# Tuning the volume per atom of LiAlO2 (R-3m) by biaxial strain in the (0001) plane

For LiAlO2 (R-3m), the biaxial strain in the (0001) plane is varied until the volume per atom comes within 0.020 Å³ of 7.854 Å³, with each setting calculated in GPAW 26.7.0 at the PBEsol+D3(BJ) level. Runs are restricted to the settings -0.75, 0, +0.75 and +1.5 %.

The search is started at +0.75 %, where 8.066 Å³ is found. So far the result is too high. It is known that stretching a crystal usually gives it more volume. The search is therefore moved to -0.75 %, and 7.863 Å³ is obtained. The target is thereby met within the tolerance, so no further runs are made.